The aim was to find the pressure at which the lattice parameter a of KPb2PCl2 (P-6m2) reached 3.87 Å within 0.01 Å. This was determined from PET-MAD-S 1.6 calculations in UPET 0.3.1. The grid of settings comprised 0, 2, 4, 6 and 8 GPa only.

The first run, at 0 GPa, gave 4.15 Å. The run so far had given a value that was too high. The next setting, 2 GPa, was taken on the side indicated because pressure usually shortens the lattice parameters. It yielded 4.06 Å. The straight line through the previous two runs crossed the target at about 6.2 GPa. At 6 GPa, the setting nearest to this, the value was 3.93 Å. A linear estimate from the last two runs placed the target near 7.8 GPa, so the next run was made at 8 GPa, the closest available setting. It gave 3.88 Å. This was within the tolerance, and the search ended.

Each calculation reported in this section appears in the table below, in the order in which it was run.

```
pressure (GPa)  a (Å)
0                4.15
2                4.06
6                3.93
8                3.88
```